## Screening crystals that contain gallium to match a target band gap

Which of 11 crystals that contain gallium had a band gap of 1.4 eV, within 0.1 eV? To find out, we calculated the band gap of one candidate at a time, using revPBE in GPAW.

Before starting, we collected the mean nearest-neighbour distance of every candidate from earlier calculations, as shown in the following table.

```
candidate	structure	mean nearest-neighbour distance (Å)
GaInN2	Pmn2_1	2.04
AlGaO3	R32	1.94
GaAl3As4	P-43m	2.50
Al3GaSb2As2	Cmm2	2.57
Y3GaC	Pm-3m	2.65
Ti2Ga	P6_3/mmc	2.67
GaN	zinc blende	2.00
Al3GaSb4	P-43m	2.71
Li2Ga	P6_3/mmc	2.70
GaP	zinc blende	2.41
Al2GaAsP2	Imm2	2.42
```

Our choice was guided by earlier results for crystals that contain gallium. In those, a larger mean nearest-neighbour distance had mostly come with a smaller band gap. The search started with Al3GaSb2As2. The calculation gave 0.4 eV. The result was below the target. We therefore picked GaP, with a smaller mean nearest-neighbour distance of 2.41 Å, and got 1.4 eV. Its result fell within the tolerance of the target, and we ended the search after two runs.